## The transverse speed of sound across crystals of space group I4_1/a and how to hit a target

This section looks for a crystal among 8 crystals of space group I4_1/a whose transverse speed of sound is 3.430 km/s, give or take 0.070 km/s. Candidates are calculated one by one with MACE-MPA-0 in MACE 0.3.16. Each candidate's mean nearest-neighbour distance has been calculated before, and the values are gathered here.

| candidate | mean nearest-neighbour distance (Å) |
|---|---|
| In4Au | 2.91 |
| Au2PbO4 | 2.12 |
| K2Si2O5 | 1.84 |
| NbAlO4 | 1.84 |
| ScAsO4 | 1.81 |
| NbO2 | 1.98 |
| SrWS4 | 2.36 |
| CeAsO4 | 1.86 |

For crystals of space group I4_1/a, a larger mean nearest-neighbour distance has mostly gone along with a lower transverse speed of sound in earlier results. That trend guides which candidate to try.

1. Starting with SrWS4, the calculation gives 1.912 km/s.
2. Too low, so a smaller mean nearest-neighbour distance is called for. The next choice is ScAsO4, at 1.81 Å, and it yields 3.497 km/s.

This crystal fits the target of 3.430 km/s, which ends the search.